The question is which of 13 crystals that contain sulfur has a band gap of 4.00 eV, within 0.09 eV. It is answered by calculating the band gap of the candidates one by one, with PBEsol0 in VASP. For the relaxation of the crystal structures, which was done before these calculations, r2SCAN had been used.

The table below gives the known mean atomic mass of all candidates.

| candidate | mean atomic mass (u) |
|---|---|
| LiInS2 (R-3m) | 46.47 |
| SiGeSn2Se4S4 (C2) | 65.19 |
| TiSn3S8 (R-3m) | 55.04 |
| ZnS (NiAs type) | 48.72 |
| Be4Se3S (P-43m) | 38.13 |
| Hg4Se3S (P-43m) | 133.92 |
| ZnS (wurtzite) | 48.72 |
| Cu3AsS4 (Pmn2_1) | 49.23 |
| Cu2HgGeS4 (I-42m) | 66.07 |
| MnSO4 (Cmcm) | 25.17 |
| AlAg2BS4 (I-4) | 47.72 |
| ZnS (R3m) | 48.72 |
| TiGeSn2Se4S4 (C2) | 66.84 |

Earlier results for crystals that contain sulfur show that those with a higher mean atomic mass mostly have a smaller band gap. This is used to guide the choice of the next candidate.

The calculation is first made for ZnS (R3m), giving 3.87 eV. A lower mean atomic mass should bring the value up, so LiInS2 is chosen, with 46.47 u. Its result is 3.28 eV. With LiInS2, the search has moved away from the target, contrary to the rule of thumb. Mean atomic mass is thus only a rough guide, and further candidates are tried. A lower mean atomic mass should bring the value up, so Be4Se3S is chosen, with 38.13 u. Its result is 4.06 eV. With this crystal the target is reached, so no further candidates need to be calculated.